**MoPBr (P6_3mc): setting the mean nearest-neighbour distance by number of layers**

For MoPBr (P6_3mc), runs with PBE+D3(BJ) in VASP search for the number of layers that brings the mean nearest-neighbour distance to 2.4920 Å, within 0.0006 Å. Sampling is restricted to 1, 2, 3 and 4 layers, with nothing in between.

A first calculation at 1 layer returns 2.5088 Å. Starting from an extreme setting gave a value that was too high. That leaves settings on one side only, and 2 layers comes next, with a result of 2.4967 Å. That step went the right way but not far enough, so 4 layers is next. It gives 2.4920 Å. The target of 2.4920 Å is met within the tolerance, and the search is complete after three runs.

Run log, in chronological order:

```
layers  mean nearest-neighbour distance (Å)
1                                    2.5088
2                                    2.4967
4                                    2.4920
```